### Which biaxial strain in the (001) plane gives the wanted density for GeO2 (rutile)

This search looks for the biaxial strain in the (001) plane that gives GeO2 (rutile) a density of 6.198 g/cm³. The tolerance is 0.010 g/cm³. Each run uses LAK in VASP. The search is limited to -3, -2, -1 and 0 %. Runs cannot be made at any other setting.

The opening run uses 0 %. It yields 6.037 g/cm³. So far the result is too low. Since stretching a crystal usually lowers its density, the search moves to -1 %. That run gives 6.121 g/cm³. A linear estimate from the last two runs points to about -1.9 %. The closest setting that can be used is -2 %. The result there is 6.203 g/cm³. That is close enough to 6.198 g/cm³. No further runs are needed.